Finding the biaxial strain in the (001) plane at which SiGeO4 (I4_1md) reaches a given minimum direct gap

Consider SiGeO4 (I4_1md). Calculations with G0W0@PBE in VASP 6.6.1 are used to find the biaxial strain in the (001) plane at which its minimum direct gap equals 5.340 eV, to within 0.040 eV. The calculations were done on structures relaxed beforehand with a separate method, r2SCAN. In this exercise the calculations can be carried out only at the settings -3, -1.5, 0, +1.5 and +3 %, so the answer must be chosen from among these values.

Our first run is made at 0 %, and it gives 5.687 eV. Because the value is too high and one point fixes no direction, we take a second point at +1.5 %, where we find 5.489 eV. The straight line through the two latest runs meets the target at about +2.6 %. Taking the nearest available setting, +3 %, we find 5.314 eV. This falls within the tolerance, and with it the search ends after three runs in all.